Using GPAW with PBE, candidates from 10 crystals of space group I-42m are calculated one by one until one has a band gap of 0.4 eV within 0.1 eV. Listed below is the formation energy for each candidate, taken from earlier calculations.

| candidate | formation energy (eV/atom) |
|---|---|
| Zr2HfTiS8 | −1.282 |
| La2CrO6 | −2.774 |
| Rb3NbTe4 | −0.730 |
| LaLuAl2O6 | −3.186 |
| Rb3SbSe4 | −0.776 |
| Tl2CdSnTe4 | −0.300 |
| SrSn2PbO6 | −1.782 |
| CaTa2PbO6 | −2.382 |
| CdCu2SnTe4 | −0.227 |
| Ag2HgSiTe4 | −0.119 |

The choice is guided by earlier results for crystals of space group I-42m: where the formation energy is higher, the band gap is mostly smaller.

With CdCu2SnTe4 as the starting point, the result is 0.0 eV. Below target, so the search moves to a lower formation energy: Rb3NbTe4 at −0.730 eV/atom gives 1.5 eV. Linear estimate: a formation energy near −0.361 eV/atom. The closest remaining candidate is Tl2CdSnTe4 at −0.300 eV/atom, which yields 0.4 eV. This crystal is the one sought, matching 0.4 eV. The search ends after three runs.